Finding the biaxial strain in the (0001) plane that gives Mg2TeS (P3m1) the wanted band gap

We seek the biaxial strain in the (0001) plane at which Mg2TeS (P3m1) attains a band gap of 1.822 eV to within 0.020 eV, determining it through RPBE calculations in GPAW 26.7.0. Before these calculations, all structures were relaxed using PBEsol. Only the settings -2, -1, 0, +1 and +2 % are accessible to the calculations, which restricts the comparison to these points.

The first run, at -2 %, gives 1.484 eV. A value that is too low at the very end of the range leaves only the settings on one side to be tried, and the search accordingly moved to -1 %, where the result was 1.575 eV. A linear estimate based on the two latest runs gives roughly +1.7 %, and the calculation at the closest available setting, +2 %, returns 1.808 eV. As this result falls within the tolerance around the target of 1.822 eV, the search stopped at this point.